Which of the films with (110) faces has the wanted electron affinity

One of 8 films with (110) faces is to be found whose electron affinity is 2.3 eV, to within 0.1 eV. r2SCAN+rVV10 calculations in VASP treat one candidate at a time. Structures had been relaxed with LDA before these calculations.

The band gap of each candidate is known from earlier calculations and listed below.

| candidate | crystal structure | film | band gap (eV) |
|---|---|---|---|
| InSb(110) | – | 9 Å, Sb at the surface | 0.935 |
| InAs(110) | zinc blende | 10.7 Å | 1.028 |
| In2SbP(110) | – | 9 Å, P at the surface | 0.790 |
| TiO2(110) | I4_1/amd | 6.6 Å | 2.642 |
| K2Se3(110) | Cmc2_1 | 17.9 Å | 1.080 |
| MgO(110) | zinc blende | 8.0 Å | 3.415 |
| In2SbAs(110) | – | 9 Å, As at the surface | 0.932 |
| Pb2SeS(110) | P4/mmm | 11.9 Å | 1.254 |

Since earlier results for films with (110) faces mostly pair a larger band gap with a smaller electron affinity, the search is guided by the band gap.

The first candidate is In2SbP(110). Its electron affinity comes out as 4.3 eV.

The value exceeds the target, so the choice moves to a larger band gap. MgO(110) (3.415 eV) gives 2.3 eV.

That is the crystal we were looking for, found after two runs.